### Minimum direct gap of GaP (zinc blende) against biaxial strain in the (001) plane, aiming for a target value

Aim: find the biaxial strain in the (001) plane at which GaP (zinc blende) has a minimum direct gap of 2.31 eV, within 0.01 eV. The runs use rSCAN in GPAW. Worth bearing in mind that runs are limited to -1, -0.5, 0, +0.5 and +1 %.

First run at 0 %: 2.25 eV. That is too low, and one run does not show which way to go, so a second run is made at +1 %. It gives 2.08 eV. On a straight line through the last two results, the target would lie at about -0.35 %. The nearest setting to hand is -0.5 %. It gives 2.28 eV. The last step went the right way but not far enough, so the next run is at -1 %, further on. It gives 2.31 eV. That is within the tolerance of the target, so the search stops here after four runs.